The aim is to find the strain along [001] under uniaxial stress at which the uniaxial stress of Cr2SiO4 (Fddd) reaches 6.992 GPa, within 0.700 GPa. Calculations with SevenNet-l3i5 in SevenNet 0.13.0 answer this. Only the settings -3, -1.5, +1.5 and +3 % were available for the runs.

We begin at -3 %. The result is -7.879 GPa. The value obtained so far is too low. Since more stretching needs more tensile stress, the search moves to -1.5 %. This run gives -3.857 GPa.

By a linear estimate, the target lies at roughly +2.5 %. The run is made at +3 %, the nearest available setting. It returns 7.009 GPa. This value meets the target of 6.992 GPa within the tolerance. The search is complete.